The task was to identify which of 13 crystals that contain germanium has a density of 5.553 g/cm³ within 0.300 g/cm³. The density was computed successively for individual candidates with optB88-vdW in SIESTA 5.4.2. Below, each candidate is listed together with its known mean atomic mass.

| candidate | structure | mean atomic mass (u) |
|---|---|---|
| PdPtGe2 | Pmn2_1 | 111.69 |
| GeSnPb2Cl8 | P2/m | 74.11 |
| Pt4SiGe3 | Pm | 128.29 |
| Ga2Ge2S5 | P-3m1 | 49.45 |
| Si4GeSnC2 | Pm | 40.96 |
| Ni3IrSi3Ge | Pm | 65.65 |
| Mg3Si2GeP3N3 | P31m | 28.05 |
| Ti3Ni3SiGe2 | P-6 | 54.78 |
| PtGe | Pnma | 133.86 |
| SiGe2Sn | P-4m2 | 73.01 |
| Ge3Sn3N8 | Imm2 | 49.01 |
| Mg4SiGe2SnN8 | P1 | 31.33 |
| Ge3Sn3N8 | Pm | 49.01 |

The choice of candidates was guided by earlier results for crystals that contain germanium, in which a higher mean atomic mass mostly goes with a higher density.

1. The calculation for Mg4SiGe2SnN8, taken first, gives 4.171 g/cm³.
2. As the result falls short of the target, we turned to a crystal with a higher mean atomic mass, namely Ge3Sn3N8 (Pm) (49.01 u), which yields 5.423 g/cm³.

This crystal thus satisfies the target of 5.553 g/cm³ within the tolerance and is the one sought.